**Finding the biaxial strain in the (0001) plane that gives HfSe2 (CdI2 type) the wanted volume per atom**

For HfSe2 (CdI2 type) we search for the biaxial strain in the (0001) plane that gives a volume per atom of 24.49 Å³ within 0.10 Å³. Each run is an LDA calculation in SIESTA. Runs are possible only at -3, -1.5, 0, +1.5 and +3 %.

Starting point: 0 %, which gives 23.35 Å³. The value so far is too low. Since stretching a crystal usually gives it more volume, the next setting to try is +1.5 %, which gives 23.92 Å³.

The linear estimate from the two latest results is about +3.0 %. At +3 %, the nearest available setting, the result is 24.45 Å³. The result lies within the tolerance, and we stop the search at this point.